The task is to find a shear strain between [1-100] and [11-20] for TiS2 (CdI2 type). At that shear strain between [1-100] and [11-20], the mean nearest-neighbour distance should be 2.404 Å, within 0.001 Å. Calculations with r2SCAN+D3(BJ) in GPAW answer this. The settings at which a calculation may be performed are restricted to 0, +1.5, +3 and +4.5 %.

Start at 0 %. The result is 2.417 Å.

An end setting was tried first, and the value was too high. The remaining settings all lie on one side of it. Next comes +3 %, which gives 2.404 Å.

This result is within the tolerance. In total the search used two runs.